We look for a crystal with a lattice parameter a of 3.1527 Å, give or take 0.0500 Å, among 13 crystals of space group I4mm. Each candidate is calculated in turn with RPBE in SIESTA 5.4.2. The table below lists the mean atomic mass of each candidate, which is already known.

```
candidate  mean atomic mass (u)
Ti2VMo2N5                    41
NbVMo                        80
NbWMo                       124
Ti2Ta2VN5                    58
LaIrSi3                      83
TiNbMo                       79
LaRhSi3                      65
Ti2Nb2VN5                    40
LaRuSi3                      65
Ti2VW2N5                     58
MoSiGe                       66
TaNbMo                      123
ZrTi2N2O                     38
```

Among crystals of space group I4mm, a higher mean atomic mass mostly goes with a larger lattice parameter a, according to earlier results. This guided which candidate to try next.

First we calculate LaRuSi3 and obtain 4.3036 Å. The result is above the target. We therefore pick ZrTi2N2O, whose mean atomic mass is lower at 38 u, and obtain 3.1474 Å. This is within the tolerance of the target value, so this crystal is the one we wanted and no further candidates need to be checked.